At which biaxial strain in its plane does the maximum zone-centre phonon frequency without LO shift of Bi2TeSeS (single layer) come to 224.13 cm⁻¹, within 1.00 cm⁻¹? Calculations with r2SCAN, performed in the unnamed code, are used to answer this. Calculations are available only at the following settings: -1.5, -0.75, 0, +0.75 and +1.5 %.

The starting point is −0.75 %. The result there is 234.37 cm⁻¹. Since the result exceeds the target and the direction is not yet known, a further run is made at −1.5 %, giving 239.37 cm⁻¹. From a straight line through the previous two points, the target should be reached at roughly +0.79 %. The next run, at +0.75 %, gives 224.29 cm⁻¹. This satisfies the tolerance, and the search is concluded.